# Which of the crystals of three elements has the effective hole mass we want

The question is which of 9 crystals of three elements has an effective hole mass of 1.79 mₑ, within 0.06 mₑ. I calculated the effective hole mass for one candidate at a time, with rVV10 in VASP.

Earlier calculations give the band gap of each candidate. Here they are:

| candidate | structure | band gap (eV) |
|---|---|---|
| Sn2SeS | Pmn2_1 | 0.68 |
| Si4Se7S | P3m1 | 0.31 |
| Pb2SeS | Amm2 | 0.68 |
| WMoO6 | Pmc2_1 | 1.44 |
| ScSbSe3 | R3m | 0.81 |
| ZnGeO2 | P2_1/m | 1.02 |
| Zn5HgS6 | P1 | 0.87 |
| Si2SeS3 | P-3m1 | 0.89 |
| H6Se4C13 | P-1 | 1.46 |

Earlier results tell us something about crystals of three elements. When the band gap is larger, the effective hole mass is mostly larger too. I relied on that. The first candidate is ScSbSe3. Its effective hole mass comes out as 0.58 mₑ. The result is below the target. I moved to a crystal with a larger band gap, H6Se4C13 with 1.46 eV. It comes out at 1.97 mₑ. The last two results, on a straight line, reach the target at a band gap near 1.38 eV. Among the candidates left, WMoO6 is nearest with 1.44 eV. It comes out at 1.75 mₑ. That settles it, after three runs in total.